We search 13 films with (11-20) faces for one with an electron affinity of 3.47 eV to within 0.10 eV, computing each candidate in turn with PBE in GPAW. These calculations start from structures relaxed with PBEsol.

Earlier calculations give the band gap of each candidate:

| candidate | crystal structure | film | band gap (eV) |
|---|---|---|---|
| Zn2Cd2S3O(11-20) | – | 8 Å, O at the surface | 1.834 |
| CdHgTeS(11-20) | P3m1 | 8.7 Å | 1.123 |
| RbKCl2(11-20) | R-3m | 11.3 Å | 4.113 |
| KTlBr2(11-20) | P-3m1 | 4.5 Å | 3.401 |
| InAuTe2(11-20) | R3m | 4.5 Å | 1.379 |
| MgZnO2(11-20) | P3m1 | 9.8 Å | 2.129 |
| RbTiPBr2(11-20) | P-6m2 | 4.2 Å | 0.578 |
| AlGaAsN(11-20) | P3m1 | 7.1 Å | 0.567 |
| ZnS(11-20) | wurtzite | 7.6 Å | 2.819 |
| ZnGeN2(11-20) | R3m | 9.6 Å | 0.349 |
| LiSbTe2(11-20) | P-3m1 | 8.5 Å | 0.602 |
| Na3YCl6(11-20) | R-3 | 10.5 Å | 4.304 |
| GaInP2(11-20) | R3m | 6.0 Å | 0.518 |

For films with (11-20) faces, a smaller electron affinity has mostly been found together with a larger band gap, and the selection relies on this.

First, GaInP2(11-20) is calculated, yielding 4.78 eV. Too high: the next candidate needs a larger band gap. MgZnO2(11-20), at 2.129 eV, yields 3.59 eV. This is too high, so a crystal with a larger band gap follows: ZnS(11-20), with 2.819 eV. It gives 3.43 eV. The search concludes with this crystal, which matches the target.